I want the biaxial strain in the (001) plane that brings the density of Ga3AlAs4 (Cm) to 4.869 g/cm³, within 0.006 g/cm³, and I find it through PBEsol calculations in the unnamed plane-wave code. The workflow only runs at a fixed set of settings, so I can choose among -1, -0.5, 0, +0.5 and +1 % and no other values.

Starting at 0 %, I get 4.898 g/cm³. So far the result has been too high. Stretching a crystal usually lowers its density, which is why I chose +0.5 % for the next run. The result was 4.867 g/cm³. The value is within the tolerance, which completes the search in two runs. An interpolation between the runs puts the exact value of 4.869 g/cm³ at about +0.468 %.